Problem: among 11 crystals of space group P6_3/mmc, find one with a mean nearest-neighbour distance within 0.0300 Å of 2.5193 Å. Method: LDA, in SIESTA, calculating one candidate after another.

The following table gives the known mean atomic mass of each candidate.

| candidate | mean atomic mass (u) |
|---|---|
| Cu3Ir | 95.7 |
| AgGeB | 63.8 |
| NbS | 62.5 |
| LiAuGe | 92.2 |
| KZnP | 45.2 |
| SnO2 | 50.2 |
| LiYO2 | 32.0 |
| Al3Ir | 68.3 |
| InCuO2 | 52.6 |
| CoGe | 65.8 |
| TiO2 | 26.6 |

Earlier calculations on crystals of space group P6_3/mmc show that the mean nearest-neighbour distance mostly increases with the mean atomic mass. This rule, which we apply only to crystals of space group P6_3/mmc, guides the choice.

1. For the first candidate, InCuO2, we obtain a mean nearest-neighbour distance of 1.8966 Å.
2. The value falls short, which points to a crystal with a higher mean atomic mass. For Cu3Ir (mean atomic mass 95.7 u) the calculation yields 2.5334 Å.

This crystal meets the requirement, and we stop here after two runs.